We look for the biaxial strain in the (0001) plane that brings the volume per atom of Au5Sn (R32) to 17.9 Å³ within 0.1 Å³, calculating with PBEsol in the unnamed plane-wave code. The possible settings for a run are limited to -3, -1.5, 0, +1.5 and +3 %, so the answer has to be found among these values.

Run 1 is made at +1.5 %. It gives 18.1 Å³.

The value so far is too high. Since stretching a crystal usually gives it more volume, the next run moves to 0 %, which gives 17.9 Å³.

The deviation from the target is now within the tolerance. The search therefore ends after two runs.